## Locating the biaxial strain in the (0001) plane at which Cs2Tl2I3Cl3 (R3m) attains a given minimum direct gap

Using PBEsol in VASP, we determined the biaxial strain in the (0001) plane required for the minimum direct gap of Cs2Tl2I3Cl3 (R3m) to equal 0.978 eV within 0.009 eV. Runs are available at -1, -0.5, 0, +0.5 and +1 % and at no other settings.

The first run was performed at 0 % and gave 0.926 eV. The result lies below the target. To establish the trend, a second point was calculated at +1 %, giving 1.018 eV. A linear estimate based on the last two runs places the target near +0.57 %. We therefore calculated at +0.5 %, the closest available setting, and obtained 0.974 eV. The result is within the tolerance, and no further runs were needed. In total the search took three runs.